### Matching a wanted minimum direct gap among crystals of space group P3m1

Which of 17 crystals of space group P3m1 has a minimum direct gap of 1.42 eV, within 0.04 eV? We calculate the minimum direct gap for one candidate at a time, with r2SCAN in GPAW. The crystal structures were relaxed beforehand with PBE+D3(BJ). For guidance, the table gives the mean atomic mass of every candidate, already known.

| candidate | mean atomic mass (u) |
|---|---|
| W2Mo2Se5S3 | 87.55 |
| In4Se3S | 91.03 |
| ZrHf2Se5S | 97.24 |
| Zr2Se3S | 75.24 |
| Mo2Te2SeS | 93.02 |
| WMoSe2S2 | 83.64 |
| HfSnSe2S2 | 86.54 |
| W2Mo2SeS7 | 71.91 |
| Ga3InS4 | 56.53 |
| Al3Ga5S8 | 42.88 |
| Ga4SeS3 | 56.76 |
| Mo2TeSeS2 | 77.10 |
| GaInSe2 | 85.62 |
| In4SeS3 | 79.30 |
| Ga4Se3S | 68.48 |
| Mo2SeS3 | 61.18 |
| Zr2SeS3 | 59.60 |

Among crystals of space group P3m1, a higher mean atomic mass has mostly gone with a smaller minimum direct gap in earlier results, and the choice follows this.

Run 1, GaInSe2: 0.77 eV. This is too low, so next is a crystal with a lower mean atomic mass: Mo2SeS3, with 61.18 u. It gives 1.41 eV. This crystal is therefore the one looked for. Search complete after two runs.